**Target band gap of BN (P6_3/mmc): determination of the strain along [1-100] under uniaxial stress**

Calculations with LDA in CP2K determine the strain along [1-100] under uniaxial stress at which the band gap of BN (P6_3/mmc) comes to 3.29 eV, within 0.01 eV. Calculations are available only at -1.5, 0, +1.5 and +3 %.

Starting at 0 % gives 3.41 eV. This is too high, and one run does not show which way to go, so a second run follows at +3 %. It gives 3.29 eV. The result is within the tolerance, so the search stops here, after two runs.